## Setting the volume per atom of Si3Ge4Sn3 (R3m) with the biaxial strain in the (11-20) plane: a worked example

In this example we search for a value of the biaxial strain in the (11-20) plane. At that value, the volume per atom of Si3Ge4Sn3 (R3m) should be 25.76 Å³, give or take 0.05 Å³. We use r2SCAN in VASP for every run. Only the following settings can be chosen for a run: 0, +1, +2 and +3 %.

The first run is at 0 %. It gives 25.40 Å³. The current value is too low. Here the physics helps, since stretching a crystal usually gives it more volume. The next setting is therefore +2 %. It gives 26.14 Å³.

From the last two runs, a linear estimate gives about +1.0 %. The nearest available setting is +1 %. It yields 25.75 Å³. The result is close enough to the target of 25.76 Å³. We can stop the search now.